We wanted to find the pressure at which Li8HfO6 (R-3) had a minimum direct gap of 6.055 eV, give or take 0.010 eV. For that we ran PBE in CP2K. The geometries came from an earlier relaxation with PBEsol. Only the settings 0, 3, 6, 9 and 12 GPa are admissible for the calculations.

To begin with we ran at 0 GPa, and the result was 5.798 eV. That first run, at the outermost setting, gave a value that was too low. Nothing lay past it, so we went the other way to 3 GPa, and the result was 5.903 eV. Going by a straight line through the two latest results, the target sat at roughly 7.3 GPa. The closest setting on offer was 6 GPa, which came out at 5.961 eV. From the last two runs, a linear estimate gave about 10.9 GPa. We could not run exactly there, so we took 12 GPa and got 6.058 eV. So 12 GPa did it, with 6.058 eV.